The aim is to identify which of 12 crystals that contain lithium has a maximum zone-centre phonon frequency without LO shift of 214 cm⁻¹, to within 10 cm⁻¹. The maximum zone-centre phonon frequency without LO shift is calculated with PBE+D3(BJ) in CP2K, one candidate at a time.

The mean nearest-neighbour distance of each candidate is known from earlier calculations and is listed in the following table.

```
candidate             mean nearest-neighbour distance (Å)
LiCd2 (P6/mmm)                                       2.85
Li2GePbTe4 (I-4)                                     2.72
LiZn2 (P6/mmm)                                       2.54
LiAu2 (P6/mmm)                                       2.70
LiAgO (half-Heusler)                                 2.31
LiAl (Fd-3m)                                         2.70
LiAlPbAs2 (Pmmm)                                     2.63
LiAsO2 (R-3m)                                        2.20
LiInO2 (R-3m)                                        2.22
LiAgS (half-Heusler)                                 2.55
LiBiO3 (R-3c)                                        1.95
LiGaO2 (R-3m)                                        2.05
```

Earlier results for crystals that contain lithium show that those with a larger mean nearest-neighbour distance mostly have a lower maximum zone-centre phonon frequency without LO shift. This tendency guides the choice of candidates here.

The search begins with LiBiO3, for which the calculation gives 594 cm⁻¹. The result is above the target, which points to a crystal with a larger mean nearest-neighbour distance. For LiCd2, with a mean nearest-neighbour distance of 2.85 Å, the value obtained is 218 cm⁻¹. This crystal is therefore the one that was sought, and the search ends after two runs.